Volume per atom of Bi2SeO2 (I4/mmm) as a function of biaxial strain in the (100) plane

At what biaxial strain in the (100) plane does the volume per atom of Bi2SeO2 (I4/mmm) come to 18.608 Å³, within 0.030 Å³? To answer this, we carried out LDA calculations with CP2K. Only the settings 0, +1, +2 and +3 % are accessible in these calculations.

A first run at 0 % gives 18.133 Å³. At this point the value is too low. It is known that stretching a crystal usually gives it more volume. Following this, we chose +1 %, which gives 18.359 Å³. A straight line through the last two runs reaches the target at about +2.1 %. The nearest available setting is +2 %, which gives 18.589 Å³. This value is close enough to the target of 18.608 Å³, and no further runs are needed.